Crystals that contain magnesium: screening by energy of the first bright exciton

The question considered here is which of 9 crystals that contain magnesium has an energy of the first bright exciton of 6.497 eV, within 0.050 eV. The energy of the first bright exciton is calculated for one candidate at a time with HSE06+BSE in VASP. All structures used here were first relaxed with r2SCAN. Each candidate is listed below with its mean atomic mass, a quantity already known:

| candidate | mean atomic mass (u) |
|---|---|
| MgZrTiO5 (Cmc2_1) | 30 |
| Mg6ZnO7 (I4/mmm) | 23 |
| Mg2TiSnO6 (R3) | 31 |
| Mg6CdO7 (I4/mmm) | 26 |
| MgSiO3 (Cmcm) | 20 |
| Ca3MgO4 (Pmmm) | 26 |
| MgTi2PbO6 (Pmm2) | 42 |
| SrMgC4 (Cmmm) | 27 |
| SrMgO2 (Cmcm) | 36 |

Earlier results for crystals that contain magnesium show that those with a higher mean atomic mass mostly have a lower energy of the first bright exciton. This guides the choice of candidates.

MgTi2PbO6 is calculated first and gives 3.894 eV. Since the value is too low, MgSiO3 is calculated next, its mean atomic mass (20 u) being lower. The result is 6.531 eV. Since this result is within the tolerance, the crystal in question is the one looked for.